Among 11 crystals that contain oxygen, one is sought whose band gap lies within 0.2 eV of 5.3 eV. The band gap is obtained candidate by candidate from PBE+D3 calculations in CP2K 2026.2. The crystal structures had previously been relaxed with PBE.

The following table gives the known mean atomic mass of every candidate.

```json
[
  {"candidate": "SnO2", "structure": "P6_222", "mean atomic mass (u)": 50.2},
  {"candidate": "KAuO2", "structure": "Cmcm", "mean atomic mass (u)": 67.0},
  {"candidate": "Mg3N2O8", "structure": "P2_1/c", "mean atomic mass (u)": 17.6},
  {"candidate": "AlInO3", "structure": "R3c", "mean atomic mass (u)": 38.0},
  {"candidate": "LiInO2", "structure": "R-3m", "mean atomic mass (u)": 38.4},
  {"candidate": "Li2O", "structure": "antifluorite", "mean atomic mass (u)": 10.0},
  {"candidate": "Mg10ZnCdO12", "structure": "P-1", "mean atomic mass (u)": 25.5},
  {"candidate": "NaInO2", "structure": "R-3m", "mean atomic mass (u)": 42.5},
  {"candidate": "NaLiCl2O8", "structure": "Amm2", "mean atomic mass (u)": 19.1},
  {"candidate": "Mg5ZnO6", "structure": "C2/m", "mean atomic mass (u)": 23.6},
  {"candidate": "SiGeSn2O8", "structure": "I-4", "mean atomic mass (u)": 38.8}
]
```

Earlier results for crystals that contain oxygen show that those with a higher mean atomic mass mostly have a smaller band gap. This guides the choice of candidate. The first calculation, for NaInO2, yields 1.9 eV. The value lies below the target, so Li2O, whose mean atomic mass of 10.0 u is lower, is calculated next, giving 5.2 eV. The result falls within the tolerance of the target, so this is the crystal being sought.